Mo2SeS3 (P3m1): finding the biaxial strain in the (0001) plane for a given in-plane stress

For Mo2SeS3 (P3m1), which biaxial strain in the (0001) plane gives an in-plane stress of 4.288 GPa, within 0.800 GPa? Each run is a PBE+D3(BJ) calculation in VASP 6.6.1. The calculations can be done at -3, -1.5, +1.5 and +3 % and at no other setting.

A first calculation at -3 % yields -8.995 GPa. Because more stretching needs more tensile stress and the current value is too low, the next setting to try is +1.5 %. This yields 3.760 GPa. This lies within the tolerance. The search ends.